### The minimum direct gap of Si7PbC8 (P3m1) as a function of strain along [0001] under uniaxial stress

We want to find the strain along [0001] under uniaxial stress at which the minimum direct gap of Si7PbC8 (P3m1) comes to 2.63 eV, to within 0.01 eV, and use GFN1-xTB calculations in tblite for this purpose. It is worth keeping in mind that the runs are limited to a fixed set of settings, namely -3, -2, -1 and 0 %.

The first run, at 0 %, gives 2.40 eV.

Since the first run, made at the end of the range, gave a value that was too low, every setting that could raise it lies on the same side. We take -1 % next and find 2.49 eV.

The linear estimate from the last two runs is about -2.6 %. The nearest available setting is -3 %, and there the value is 2.63 eV.

This result is close enough to the target of 2.63 eV, and the search stops after three runs.